Which pressure gives V2O5 (Pmmn) a maximum zone-centre phonon frequency without LO shift of 1028.6 cm⁻¹, within 0.7 cm⁻¹, is the question here, and calculations with PBE+D3(BJ) in VASP settle it. Runs are available at 0, 0.5, 1 and 2 GPa and at no other settings.

A first run at 0 GPa returns 1036.5 cm⁻¹. With the first run at the edge of the range and its value too high, every remaining candidate lies on one side. The search turns to 1 GPa and obtains 1028.6 cm⁻¹. The value now falls within the tolerance, which ends the search after two runs.